Target: a minimum direct gap of 3.490 eV, within 0.100 eV, among 10 crystals that contain indium. Each candidate is calculated in turn with G0W0@PBEsol in VASP 6.6.1. The crystal structures had been relaxed with LDA before these calculations.

Each candidate's mean atomic mass is available beforehand, as listed here.

| candidate | mean atomic mass (u) |
|---|---|
| GaInN2 (P-4m2) | 53.14 |
| Al5InN6 (P-3m1) | 27.81 |
| InAlN2 (R-3m) | 42.45 |
| Al2GaInP4 (Pm) | 45.30 |
| GaIn2N3 (P-3m1) | 56.90 |
| ScAlGaInO6 (R3) | 35.25 |
| GaIn2P3 (Imm2) | 65.38 |
| YAlIn2N4 (P2/m) | 50.19 |
| Y3InN4 (Cmmm) | 54.70 |
| AlGaIn2O6 (P-6m2) | 42.23 |

Among crystals that contain indium, a higher mean atomic mass has mostly gone with a smaller minimum direct gap in earlier results, and the search uses this as a guide.

The first candidate is ScAlGaInO6, and its minimum direct gap comes out as 5.157 eV. Too high. Moving to a higher mean atomic mass, the next candidate is Al2GaInP4 (45.30 u), which gives 2.184 eV. From the last two results, a linear estimate calls for a mean atomic mass of roughly 40.89 u. Next is AlGaIn2O6, with 42.23 u, returning 4.105 eV. On a linear estimate, the target corresponds to a mean atomic mass of about 43.21 u. Running InAlN2, the closest remaining candidate at 42.45 u, gives 3.507 eV. This is the crystal the search was looking for, so it ends here.